At which pressure does TaNb2VO10 (Pm) reach a lattice parameter a of 3.90 Å, within 0.01 Å? I worked this out with PBE+U calculations in SIESTA. Keep in mind that the calculations can only be done at 0, 4, 8 and 12 GPa.

At 0 GPa, the first result was 3.98 Å. With the current value too high, and given that pressure usually shortens the lattice parameters, the sensible next step was 8 GPa. It produced 3.90 Å. This lands close enough to the target of 3.90 Å, and the search ended after two runs.